This section looks for a shear modulus of 58.3 GPa among 11 crystals of three elements, with a tolerance of 6.0 GPa. Calculations use PET-OMAD-S in UPET and are done one by one.

Earlier calculations provide the mean nearest-neighbour distance for all candidates. They are listed here.

| candidate | structure | mean nearest-neighbour distance (Å) |
|---|---|---|
| LuCuS2 | P3m1 | 2.3616 |
| ZrTiGe2 | P4/mmm | 2.6381 |
| Mg3Cu3Sb4 | P-43m | 2.6596 |
| HfTaC2 | Cm | 2.2358 |
| Ga3As2N | I-4m2 | 2.2401 |
| CuAsS2 | P3m1 | 2.3004 |
| Ta3MoSe6 | R3 | 2.5466 |
| Cu2SnS3 | Cm | 2.2875 |
| Sc3Rh2Ru | P-3m1 | 2.7408 |
| NbWO5 | Amm2 | 1.9130 |
| ZrTa2N3 | P-62m | 2.1409 |

The choice is guided by earlier results for crystals of three elements. In these, the shear modulus is mostly lower where the mean nearest-neighbour distance is larger. A first calculation on ZrTa2N3 gives 162.6 GPa. To bring the value down, a crystal with a larger mean nearest-neighbour distance is chosen. This is ZrTiGe2 (2.6381 Å), which gives 44.5 GPa. A straight line through the last two results puts the target at a mean nearest-neighbour distance of about 2.5800 Å. Of those left, Ta3MoSe6 is nearest, with 2.5466 Å. It gives 62.1 GPa. That is within the tolerance, so this crystal is the one sought. The search took three runs.